We run UPET 0.3.1 with PET-OMat-S at several values of the biaxial strain in the (001) plane until the in-plane stress of Mn2Al3Co (P4/mmm) lies within 0.9 GPa of -5.8 GPa. We restrict the calculations to the settings -3, -1.5, +1.5 and +3 %, since the setup admits no others.

Starting at -1.5 %, we find -4.1 GPa.

The current value is too high. Since more stretching needs more tensile stress, the search moves to -3 %, which gives -8.4 GPa. The search ends without a match. Settings -3 % and -1.5 % sit next to each other and their results enclose -5.8 GPa, yet both miss the tolerance. The nearer one is -1.5 % at -4.1 GPa. Interpolating linearly between them gives roughly -2.1 %.